### Finding the pressure that gives Ba2TeO (P3m1) a set mean nearest-neighbour distance

The question is which pressure brings the mean nearest-neighbour distance of Ba2TeO (P3m1) to 2.735 Å, within 0.004 Å. Each run uses PBE in VASP. Only the settings 0, 1.5, 3 and 4.5 GPa are available for runs.

Starting at 4.5 GPa gives 2.713 Å. The current value is too low. As pressure usually brings the atoms closer together, the search steps to 3 GPa and obtains 2.736 Å. The result lies within tolerance, and the search is complete after two runs. Interpolation between the runs gives about 3.07 GPa for exactly 2.735 Å.